This search looked for the biaxial strain in the (010) plane that gave BiSBr (Pnma) a band gap of 1.932 eV, within 0.009 eV. The band gap was calculated with PBE+D3(BJ), using GPAW. We were able to run the calculations at -2, -1, 0, +1 and +2 % and at no other settings.

The first run, at 0 %, gave 1.882 eV.

The value was below the target. Since one run could not show the direction, a second run was made at -2 %, which gave 1.780 eV.

A straight line through the last two runs reached the target at about +1.0 %. The nearest available setting was +1 %, which gave 1.927 eV.

This met the target of 1.932 eV within the tolerance, so the search was complete.